# Which strain along [001] under uniaxial stress gives BaZr2PbO6 (Pmm2) the wanted volume per atom

We searched for the strain along [001] under uniaxial stress that gave BaZr2PbO6 (Pmm2) a volume per atom of 15.243 Å³, within 0.010 Å³. The calculations used PBE in CP2K 2026.2. The answer had to come from runs at -1.6, -0.8, 0, +0.8 and +1.6 %. Those were the only settings allowed.

At −1.6 %, the first run gave 15.127 Å³. Stretching a crystal usually gives it more volume. The value so far was too low, so this fixed the side to search. We ran 0 % and obtained 15.246 Å³. That fell within the tolerance. No further run was needed.